Here I determine, with PBE+D3 calculations in GPAW 26.7.0, the biaxial strain in the (0001) plane at which Sn3Se5S (R3) has a minimum direct gap of 0.67 eV within 0.04 eV. The geometries used here had been relaxed with PBE+D3(BJ) in advance. I could only run the calculations at -1.5, -0.75, 0, +0.75 and +1.5 %.

The run at +0.75 % comes first and gives 0.75 eV.

This is above the target, and one run does not show which way to move. A second run at 0 % gives 0.76 eV.

Since the last step led away from the target, I switch to +1.5 % on the other side and obtain 0.56 eV.

The search ends without a match. The target, 0.67 eV, falls between the results for the neighbouring settings +0.75 % and +1.5 %, and neither result is within the tolerance. My best run is +0.75 %, with 0.75 eV. A linear estimate between the two gives about +1.07 %.